### Adjustment of share of Ca replaced by Sn to reach the required density of Ca2Ta2O7 (Fd-3m)

For Ca2Ta2O7 (Fd-3m), the share of Ca replaced by Sn is varied until the density equals 7.920 g/cm³ within 0.070 g/cm³. Each run is a PBEsol calculation in GPAW. Calculations can be carried out for 0, 25, 50, 75 and 100 % only, and at no other setting.

The first run, at 75 %, gives 7.583 g/cm³. With the value too low and no direction yet known, the next setting is 100 %. Result: 7.923 g/cm³.

The result meets the target of 7.920 g/cm³ within tolerance. The search ends after two runs. Interpolating between the runs places the exact value of 7.920 g/cm³ near 99.8 %.